Tuning the minimum direct gap of Hf6TeSeS10 (single layer) through the biaxial strain in its plane

For Hf6TeSeS10 (single layer), we search for the biaxial strain in its plane that gives a minimum direct gap of 0.851 eV, within 0.020 eV, using PW91 as implemented in PySCF. A relaxation with PBE provides the crystal structures used here. We compute this quantity only at 0, +1, +2 and +3 %.

The first run, at 0 %, gives 0.796 eV.

The search starts at one end of the range, where the value turns out too low. The remaining settings all lie on one side, and the run with +1 % returns 0.914 eV. Between 0 % and +1 %, two adjacent settings, the result passes through the target of 0.851 eV without either run landing within the tolerance. The better of the two is 0 %, at 0.796 eV. A linear estimate puts the crossing at roughly +0.5 %.